This section looks for an electron affinity of 3.5 eV, within 0.1 eV, among 14 films with (110) faces. We compute the electron affinity of each candidate separately, with PBE in Quantum ESPRESSO.

Earlier calculations provide the band gap for each candidate, as listed in the table.

| candidate | crystal structure | film | band gap (eV) |
|---|---|---|---|
| InP(110) | zinc blende | 6.3 Å | 0.731 |
| K2IBr(110) | P4/mmm | 8.9 Å | 3.240 |
| SnC(110) | zinc blende | 5.4 Å, H-capped | 2.365 |
| NbCrO4(110) | I4_1md | 7.0 Å | 0.781 |
| AgCl(110) | rock salt | 11.9 Å | 1.079 |
| CuBr(110) | zinc blende | 12.1 Å | 1.157 |
| MgGeP2(110) | I-42d | 4.1 Å | 1.384 |
| ZnSe2(110) | Pa-3 | 9.0 Å | 0.862 |
| K6BrCl5(110) | P2/m | 3.9 Å | 3.723 |
| MgO(110) | rock salt | 9.0 Å | 2.031 |
| Si5Se2S8(110) | – | 10 Å, Se at the surface | 2.101 |
| SrTe(110) | rock salt | 7.1 Å | 0.969 |
| Ca4ZnO5(110) | I4/m | 5.3 Å | 1.743 |
| GaInN2(110) | I-42d | 6.8 Å | 0.800 |

For films with (110) faces, a larger band gap mostly goes with a smaller electron affinity. The search uses this trend to pick candidates.

1. For K2IBr(110), the first candidate, the electron affinity is 2.0 eV.
2. Too low. The next candidate should have a smaller band gap. Si5Se2S8(110), at 2.101 eV, gives 4.2 eV.
3. The last two results suggest, on a straight line, a band gap of about 2.463 eV. So SnC(110) comes next, with 2.365 eV. It gives 2.4 eV.

No crystal was found. The window for the band gap was 2.101 eV to 2.365 eV. This window follows from the data and from the rule behind the search. None of the untried candidates falls inside it. The closest result was 4.2 eV, for Si5Se2S8(110).